### Finding the pressure that gives K4ZnAs2 (R-3m) the wanted lattice parameter a

At which pressure does the lattice parameter a of K4ZnAs2 (R-3m) reach 5.5782 Å, within 0.0080 Å? Calculations with r2SCAN in VASP 6.6.1 are used to find out. No setting other than 0, 0.5, 1 and 1.5 GPa is available for a run.

Starting at 0 GPa, the calculation returns 5.7351 Å. The value so far is too high. Since pressure usually shortens the lattice parameters, the next setting is 1 GPa. It gives 5.6246 Å.

A linear estimate from the last two results puts the target near 1.42 GPa. The closest setting available, 1.5 GPa, gives 5.5786 Å. The target was 5.5782 Å. This result is within the tolerance, so no further run is needed.

For reference, the runs are tabulated below in the sequence in which they were carried out.

```
pressure (GPa)   a (Å)
0               5.7351
1               5.6246
1.5             5.5786
```